For 14 crystals of space group Fm-3m that contain oxygen, the shear modulus is computed one by one with PBEsol using the unnamed code, until a value of 47.4 GPa within 3.0 GPa is found. In the following table, the formation energy known from earlier calculations is shown for each candidate.

```
candidate,formation energy (eV/atom)
KBaTi2O6,-2.7751
SrCaTi2O6,-3.2186
Sc6In2O,-1.0094
Ba2TiRuO6,-2.5694
SrCaNb2O6,-2.8723
Sc6Ga2O,-1.0311
Ba2ZrPdO6,-2.4747
Ba2FePbO6,-1.8878
Mg2Sc6O,-0.6853
Ba2RuSnO6,-2.0245
BaSrGe2O6,-2.2640
HfTiPb2O6,-2.4513
Sr2ZrPbO6,-2.5089
K2TaBiO6,-1.9384
```

For crystals of space group Fm-3m that contain oxygen, a lower shear modulus has mostly been found together with a higher formation energy in earlier results, and candidates are chosen on this basis.

The first candidate is K2TaBiO6, and its shear modulus comes out as 101.4 GPa. Since the result is too high, a higher formation energy is required. The candidate Sc6In2O (−1.0094 eV/atom) gives 46.5 GPa. The crystal looked for is thus identified, its result matching the target of 47.4 GPa.